**Finding a target volume per atom for Zr4Ge3Sn (P3m1) by varying the biaxial strain in the (0001) plane**

At which biaxial strain in the (0001) plane does the volume per atom of Zr4Ge3Sn (P3m1) reach 22.6 Å³, within 0.1 Å³? We answer this with calculations using PET-OMat-S in UPET. Runs are available at -1.2, 0, +1.2 and +2.4 % and at no other settings.

Starting at 0 %, the calculation returns 22.3 Å³.

It helps to recall that stretching a crystal usually gives it more volume. With the value too low, this points us toward +1.2 %, which gives 22.6 Å³. This result is close enough to the target, so the search stops after two runs.